Locating the thickness of a film with (110) faces at which ZnBeO2 (I-42d) reaches a target electron affinity

Calculations with LDA in GPAW 26.7.0 determine the thickness of a film with (110) faces at which ZnBeO2 (I-42d) has an electron affinity of 4.00 eV, to within 0.01 eV. Before these calculations, all structures had been relaxed with PBEsol. Runs are available only at 4.5, 6, 7.5 and 9 Å.

Starting at 4.5 Å, the calculation gives 3.86 eV. The first run used the setting at one end of the range, and its value came out too low. That leaves only the settings on one side, so 7.5 Å is tried next. It gives 3.97 eV. The value moved toward the target without reaching it, so the next run goes further, to 9 Å. It gives 4.00 eV. This is within tolerance. The search ends.

All runs described above are listed below in the order performed.

\begin{tabular}{lr}
\hline
thickness (Å) & electron affinity (eV) \\
\hline
4.5 & 3.86 \\
7.5 & 3.97 \\
9 & 4.00 \\
\hline
\end{tabular}